# Finding the pressure that gives SrTi2PbO6 (P4/mmm) a chosen lattice parameter a

At what pressure does the lattice parameter a of SrTi2PbO6 (P4/mmm) come to 3.941 Å, within 0.002 Å? Calculations with PET-OMat-S in UPET answer this. The available settings are limited to 0, 2, 4 and 6 GPa.

At 0 GPa, the first calculation yields 3.956 Å. Our current value is too high, and pressure usually shortens the lattice parameters. The search therefore moves to 4 GPa, which gives 3.927 Å. Drawing a straight line through the last two results, we expect the target near 2.1 GPa. We take the closest available setting, 2 GPa, and get 3.941 Å. This is close enough to the target, and no further runs are needed.